For RuO2 (rutile), we look for the biaxial strain in the (110) plane giving a mean nearest-neighbour distance of 1.991 Å, accepting results within 0.002 Å. The calculations use SevenNet-l3i5 in SevenNet 0.13.0. Only the settings -1.5, 0, +1.5 and +3 % are available for runs in this workflow.

Starting at 0 % gives a value of 1.965 Å. Because stretching a crystal usually moves its atoms apart and the current value is too low, the workflow selects +1.5 % as the next setting. It returns 1.979 Å. A linear estimate from the last two results puts the target at roughly +2.8 %, so the next run is at +3 %. It gives 1.990 Å. With this value inside the tolerance, the workflow finishes.